Out of 14 crystals that contain bismuth, which one has a mean nearest-neighbour distance of 2.587 Å, within 0.050 Å? We calculate mean nearest-neighbour distance one candidate at a time with PET-MAD-S 1.6 in UPET.

The table below gives the mean atomic mass for all candidates, known in advance.

```
candidate,structure,mean atomic mass (u)
BiSb,P2/m,165.37
YBiCl6,P4/mmm,63.82
Cr2AgBiO8,I-4,45.74
BiSbS4,P-6m2,76.50
NaBi3,P6_3/mmc,162.48
Mg6BiSbAs2,Fmm2,62.64
In2CuBiSe2,I-4m2,110.02
Li2LuBiS4,C2/m,65.76
Ca4ZnBi,P4mm,72.45
SnBiF,P-6m2,115.56
ScIn3Bi2N6,C2,74.28
ZnSnBi2,R3m,150.51
GaInBiP,P3m1,106.12
LiBiO3,P2_1/c,52.78
```

Looking at earlier results for crystals that contain bismuth, we see that a higher mean atomic mass usually comes with a larger mean nearest-neighbour distance. That tells us where to look.

1. The first candidate is Cr2AgBiO8, which gives 1.789 Å.
2. Too low. Next is SnBiF, whose mean atomic mass is higher at 115.56 u, and it gives 2.861 Å.
3. Fitting a straight line through the last two results, we'd want a mean atomic mass of roughly 97.71 u. GaInBiP comes closest among the rest at 106.12 u. It gives 2.601 Å.

This crystal fits, and the search ends after three runs.